Screening crystals that contain selenium for a given band gap

Using GPAW 26.7.0 with HSE06@PBE, we calculate the band gap of 11 crystals that contain selenium one at a time, until one reaches 0.31 eV within 0.03 eV. The crystal structures were not relaxed with the same method. That step had already been done with PBE+D3(BJ). The table below lists the mean atomic mass of each candidate, which is already known.

| candidate | mean atomic mass (u) |
|---|---|
| Ga5InTe5Se (Cm) | 98.37 |
| W3SnSeS7 (P3m1) | 81.14 |
| ZrSn4Se2S8 (P3m1) | 65.37 |
| WMoSe4 (Pm) | 99.28 |
| AgBiTeSe (R3m) | 130.86 |
| Hf3Se5S (Cm) | 106.93 |
| GeSn2Se4S2 (Cm) | 76.67 |
| PtSnSe2S2 (P2/m) | 89.31 |
| Bi2SbAsTe5Se (Pm) | 133.16 |
| Al6Ga2Te2Se3S3 (P3m1) | 55.60 |
| WMo3Te2Se3S3 (Pm) | 88.33 |

To choose among the candidates, we use a trend seen in earlier results for crystals that contain selenium: those with a higher mean atomic mass mostly show a smaller band gap.

For WMoSe4, the first crystal we calculate, the band gap is 1.26 eV.

The result is above the target. We therefore choose a candidate with a higher mean atomic mass, namely Bi2SbAsTe5Se at 133.16 u, and obtain 0.30 eV.

That matches the target of 0.31 eV, so this is the crystal we wanted, and the search is complete after two runs.